### Adjusting the strain along [11-20] under uniaxial stress to set the uniaxial stress of Co8RhRu (P3m1)

The aim was to find the strain along [11-20] under uniaxial stress that brings the uniaxial stress of Co8RhRu (P3m1) to 2.6 GPa, within a tolerance of 0.6 GPa, on the basis of PBE calculations carried out in VASP. Runs can be carried out only at -2, -1, +1 and +2 %, with no intermediate settings.

A first calculation at −1 % gives a value of −3.1 GPa. With the current value too low, the choice of the next setting follows from the fact that more stretching needs more tensile stress. Accordingly, +2 % is calculated next and yields 5.2 GPa.

From a straight line through the last two points, the target should lie at roughly +1.1 %. The run at +1 %, the nearest setting available, yields 2.8 GPa. With this result inside the tolerance, the search stops, having taken three runs in total.